For AlN (wurtzite), we look for the strain along [11-20] under uniaxial stress that gives a band gap of 4.09 eV, to within 0.01 eV. Each run is a PBE calculation in SIESTA 5.4.2. We can carry out runs at 0, +0.8, +1.6 and +2.4 % and at no other settings.

The first run, at 0 %, gives 4.13 eV. Starting at an end of the range gave a value that was too high. That leaves a single direction to search in, and the next choice is +0.8 %. It yields 4.07 eV. The search ends without a match. Of the two neighbouring settings 0 % and +0.8 %, whose results enclose 4.09 eV, +0.8 % comes closest with 4.07 eV, though still outside the tolerance. If we draw a straight line between the two results, it meets the target at about +0.53 %.